## Finding a target band gap among crystals that contain gallium

Which of these 12 crystals that contain gallium has a band gap of 1.81 eV, within 0.07 eV? To find out, we calculate the band gap candidate by candidate, with HSE06@PBE in GPAW. The crystal structures used here had been relaxed beforehand with r2SCAN+D3(BJ).

The following table shows the mean atomic mass for all candidates, taken as known.

```
candidate     structure  mean atomic mass (u)
GaTe                R3m                    99
GaB5N6            P-62m                    17
GaIn5Se6             Cm                    93
Ga8Se7S              Pm                    71
Ga2SeS           P6_3mc                    63
GaSe              P-6m2                    74
Ga3In3Te2Se4         Cm                    94
Ga5In3Se6S2        P3m1                    77
AlGaBN3              Cm                    25
Ga2In2Se3S           Cm                    80
GaIn3Se3S            Pm                    85
GaB3AsN3           Pmm2                    27
```

The choice is guided by what earlier results show for crystals that contain gallium. Within this group, a higher mean atomic mass mostly comes with a smaller band gap. We start the search with GaB5N6 and obtain 5.23 eV. We are above the target, and a crystal with a higher mean atomic mass comes next: GaTe, at 99 u. Its result is 0.86 eV. The last two results give a linear estimate. The target should lie at a mean atomic mass of about 81 u. Among those left, Ga2In2Se3S is closest at 80 u. It yields 1.35 eV. A linear estimate gives a mean atomic mass of about 62 u. Among the remaining candidates, Ga2SeS comes closest at 63 u. It gives 2.05 eV. From a linear estimate based on the last two runs, the target should lie at a mean atomic mass near 69 u. The closest candidate left is Ga8Se7S, with 71 u. Its result is 1.78 eV. With this, the target of 1.81 eV is met, and the search among the crystals ends.